Aim: find the biaxial strain in the (0001) plane at which Mg2Zn2Se3S (P3m1) has a maximum zone-centre phonon frequency without LO shift of 343.37 cm⁻¹, within 0.70 cm⁻¹. Calculations with PBEsol in VASP. The calculations can be done at -1, -0.5, 0, +0.5 and +1 % and at no other settings.

The first calculation, at 0 %, yields 338.50 cm⁻¹.

The value is below the target, and the direction is not yet known. Second run at −1 % gives 345.16 cm⁻¹.

From a linear estimate through the last two points, the target lies at about −0.73 %. The nearest setting available is −0.5 %, which gives 341.74 cm⁻¹.

Search ended without a match. The results for −1 % and −0.5 %, which are neighbouring settings, lie on either side of 343.37 cm⁻¹, both outside tolerance. −0.5 % is closest at 341.74 cm⁻¹. Interpolated setting for the target: about −0.74 %.